## A search of crystals of space group I4_1md for a given formation energy

Task: find which of 15 crystals of space group I4_1md has a formation energy of -0.459 eV/atom, within 0.100 eV/atom. Formation energy is calculated one candidate at a time with PBE in VASP 6.6.1.

The candidates, with their known mean atomic mass:

```
candidate  mean atomic mass (u)
LaNiSi                    75.23
ZrTiO4                    33.85
TiSnO4                    38.43
ScTaO4                    48.32
GeSnO4                    42.56
TiSiO4                    23.32
HfGeO4                    52.52
SiGeO4                    27.45
La2Al7Ni                  52.54
CaCoP                     43.33
NdAlGe                    81.28
LaAlPb                   124.36
LaPtGe                   135.54
VMoB2                     42.13
TiGeO4                    30.75
```

Earlier results for crystals of space group I4_1md show that those with a higher mean atomic mass mostly have a higher formation energy. This guides the choice of the next candidate. Candidate one, GeSnO4, yields -1.585 eV/atom. To raise the value, NdAlGe (mean atomic mass 81.28 u, so higher) is tried: -0.649 eV/atom. The value is too low. LaAlPb, whose mean atomic mass is higher at 124.36 u, gives -0.376 eV/atom. That meets the target within the tolerance. This crystal is the one sought, and the search ends here.